The search ran over 11 selenium-doped crystals, looking for a change in volume per atom of 4.2 % within 0.2 %. Candidates were calculated one after another with PET-OMat-S in UPET 0.3.1.

From earlier calculations we already had the distance to the site's neighbours of each candidate, listed below.

```
candidate   crystal structure                      defect  mean distance to neighbours (Å)
SiO2                   P3_221  Se-doped, cell of 27 atoms                           1.8586
TaBiO4                    P-1  Se-doped, cell of 24 atoms                           2.5646
GeO2                     Pbcn  Se-doped, cell of 24 atoms                           2.0272
BaLa2PdO5              P4/mbm  Se-doped, cell of 36 atoms                           2.3150
NaLiCl2O8                Amm2  Se-doped, cell of 24 atoms                           1.6672
NaSnSb                 P6_3mc  Se-doped, cell of 24 atoms                           3.1549
CdSiP2                  I-42d  Se-doped, cell of 40 atoms                           2.6818
Al2GaSb2As               P3m1  Se-doped, cell of 24 atoms                           2.6335
AlGaInP3                 Imm2  Se-doped, cell of 30 atoms                           2.6315
MnNiP                   P-62m  Se-doped, cell of 27 atoms                           2.5123
Na6BrClO2               Fm-3m  Se-doped, cell of 40 atoms                           3.1119
```

Earlier work on selenium-doped crystals had shown that a larger distance to the site's neighbours mostly meant a smaller change in volume per atom, so we chose accordingly. We started with Se-doped MnNiP, which gave 2.7 %. With the result below the target, we chose Se-doped BaLa2PdO5, which had a smaller distance to the site's neighbours at 2.3150 Å, and got 4.1 %. So this crystal was the one, and the search ended.